### Screening crystals that contain antimony by bulk modulus

Which of 12 crystals that contain antimony has a bulk modulus of 114.90 GPa, within 2.00 GPa? The bulk modulus is calculated with MACE-MPA-0+D3(BJ) in MACE, one candidate at a time. Earlier calculations already provide the mean nearest-neighbour distance for each candidate. These values are:

| candidate | mean nearest-neighbour distance (Å) |
|---|---|
| B6Sb5N (P31m) | 1.977 |
| Ga3In3Sb4As2 (Cm) | 2.606 |
| Sb8SeS11 (Pm) | 2.548 |
| Al3Ga3Sb2As3P (P31m) | 2.445 |
| LiInBiSb7Te14 (Pm) | 2.997 |
| ScSbTe3 (P2/m) | 2.911 |
| KSbS2 (R-3m) | 2.877 |
| Ga3B2SbAs4 (R3m) | 2.265 |
| Sb2Te2Se (P-1) | 2.934 |
| In6SbAsP4 (Cm) | 2.580 |
| GaSb (zinc blende) | 2.652 |
| Sb4Te3S3 (R3m) | 2.878 |

Among crystals that contain antimony, a larger mean nearest-neighbour distance has mostly gone with a lower bulk modulus in earlier results, and the search uses this as a guide.

The search begins with Al3Ga3Sb2As3P, which gives 75.33 GPa. That is too low, so a crystal with a smaller mean nearest-neighbour distance comes next: B6Sb5N, with a mean nearest-neighbour distance of 1.977 Å. It gives 114.84 GPa. This crystal fits the requirement within the tolerance, which completes the search after two runs.